Using the unnamed code with PBEsol, we search for the biaxial strain in the (11-20) plane that brings the volume per atom of Ba3SrTa2O9 (P-3m1) to 15.59 Å³ within 0.03 Å³. Calculations are available only at -1.6, -0.8, 0, +0.8 and +1.6 %.

The first run, at 0 %, gives 15.36 Å³.

Because stretching a crystal usually gives it more volume, a value that is too low points to +1.6 %. It gives 15.69 Å³.

The linear estimate is about +1.12 %. Its nearest available setting, +0.8 %, returns 15.52 Å³.

No setting meets the target of 15.59 Å³. It lies between the results for the neighbours +0.8 % and +1.6 %, both outside tolerance. +0.8 % comes closest, at 15.52 Å³, and a straight line between the two gives about +1.13 %.